Adjusting pressure to reach a target lattice parameter b for OsAsP (Pmn2_1)

This section determines the pressure for which the lattice parameter b of OsAsP (Pmn2_1) is 5.3128 Å within 0.0030 Å. All runs use PBE in VASP. Runs are available at 0, 2, 4, 6 and 8 GPa and at no intermediate or further settings.

A first run at 2 GPa results in 5.2976 Å.

So far the result is too low. From physics, pressure usually shortens the lattice parameters. Accordingly, 0 GPa was run next, and it gave 5.3128 Å.

This meets the target within the tolerance. The search stops here, with two runs made in total.